# Searching crystals of space group P4mm for a target density of states near the Fermi level

We have 8 crystals of space group P4mm and want the one whose density of states near the Fermi level is 0.84 states/eV per atom, within 0.02 states/eV per atom. Each candidate gets its own WC calculation in SIESTA, one after another. All crystal structures had been relaxed with r2SCAN before these calculations were run.

Here is the mean atomic mass for each candidate, known before we start:

| candidate | mean atomic mass (u) |
|---|---|
| Ti2Cu5AgMo2 | 71.32 |
| TiFeNiPt | 89.37 |
| FeCoNiPt | 92.14 |
| Nb2V2CN3 | 42.72 |
| Ti2Ta2Cu5Ag | 88.32 |
| Ti2Nb2Cu5Ag | 70.71 |
| Ca2LaPC | 52.41 |
| Hf2Nb2CN3 | 74.60 |

For crystals of space group P4mm, earlier results show that the mean atomic mass and the density of states near the Fermi level mostly rise together, with a higher mean atomic mass going along with a higher density of states near the Fermi level, and that guides the search. The first candidate is Ti2Ta2Cu5Ag, with a density of states near the Fermi level of 0.70 states/eV per atom. Since that is too low, FeCoNiPt, with a higher mean atomic mass of 92.14 u, is next. Result: 1.01 states/eV per atom. Following a straight line through the last two results lands at a mean atomic mass near 90.05 u. TiFeNiPt, at 89.37 u, is the nearest remaining match, and it gives 0.85 states/eV per atom. So this is the crystal we were looking for.